### Crystals of three elements screened by maximum zone-centre phonon frequency without LO shift

Task: among 11 crystals of three elements, find one with a maximum zone-centre phonon frequency without LO shift of 593 cm⁻¹ (tolerance 20 cm⁻¹). Method: r2SCAN, in the unnamed plane-wave code, one candidate per run. Values of volume per atom from earlier calculations are as follows.

| candidate | volume per atom (Å³) |
|---|---|
| CsCaF3 (cubic perovskite) | 18.4 |
| Sc2GaN3 (C2/c) | 10.8 |
| Lu3NbO7 (Pnma) | 12.7 |
| MgTiO3 (C2/m) | 10.4 |
| Al2GaSb3 (Imm2) | 29.3 |
| TaWGe (P3m1) | 17.3 |
| HfGeN2 (P-6m2) | 12.6 |
| AlCu2Ru (P-3m1) | 12.9 |
| SiGe2C (Pmm2) | 15.9 |
| Zn2PN3 (Cmc2_1) | 10.4 |
| LiAlTe2 (I-42d) | 30.2 |

Earlier results for crystals of three elements show that those with a larger volume per atom mostly have a lower maximum zone-centre phonon frequency without LO shift. This guides the choice among the candidates.

First candidate: AlCu2Ru, with a maximum zone-centre phonon frequency without LO shift of 323 cm⁻¹. Too low, so a crystal with a smaller volume per atom is next: Zn2PN3, with volume per atom 10.4 Å³. It gives 991 cm⁻¹. The linear estimate for the volume per atom is about 11.9 Å³, and of the remaining candidates HfGeN2 comes nearest, with 12.6 Å³. It gives 589 cm⁻¹. The target is 593 cm⁻¹, and this crystal meets it. Total: three runs.